Among 10 crystals that contain ruthenium, which one has a Grüneisen parameter close to 2.3? We accept anything within 0.1. Each run is a PBEsol calculation in Quantum ESPRESSO 7.5. First, the known values. Earlier calculations give each candidate's bulk modulus, as listed here.

| candidate | structure | bulk modulus (GPa) |
|---|---|---|
| AlRu | NiAs type | 208 |
| Al3Rh2Ru | P-3m1 | 218 |
| NbRuSb | half-Heusler | 186 |
| NbAlRu2 | P4/mmm | 240 |
| PtRu2 | CdI2 type | 316 |
| LiIn2Ru | Heusler | 109 |
| Ba2RuH6 | Fm-3m | 45 |
| Al4RuOs | Cmmm | 188 |
| YRu2Ge2 | I4/mmm | 148 |
| LiAl2Ru | Heusler | 131 |

For crystals that contain ruthenium, a higher bulk modulus mostly goes with a larger Grüneisen parameter. That is what earlier results show. So it guides which candidate we pick.

The search begins with Ba2RuH6. Its Grüneisen parameter is 1.4. Too low. We move to NbAlRu2, whose bulk modulus is higher at 240 GPa. That gives 1.8. We fell short. So we pick PtRu2, which has a higher bulk modulus of 316 GPa. The result is 2.3. This meets 2.3 within the tolerance. So the search has found its crystal.